### Locating the biaxial strain in the (001) plane at which SrCd4Ir (Pmma) attains a prescribed density

The question here is at which biaxial strain in the (001) plane the density of SrCd4Ir (Pmma) reaches 8.76 g/cm³, within 0.02 g/cm³, and calculations with PBEsol in CP2K 2026.2 are used to answer it. Runs are possible at no settings other than -1.5, 0, +1.5 and +3 %, so the question can be answered only to within the spacing of this set.

Starting at 0 %, one obtains 8.69 g/cm³.

It is known that stretching a crystal usually lowers its density. With the current value too low, this fixes the side on which the search must continue, and the run with −1.5 % returned 8.81 g/cm³.

No available setting gives a result within the tolerance. The target 8.76 g/cm³ falls between the results for the neighbouring settings −1.5 % and 0 %, yet both remain too far from it. Of these, −1.5 % comes closest, at 8.81 g/cm³. Interpolating linearly between them, the target would be reached near −0.9 %.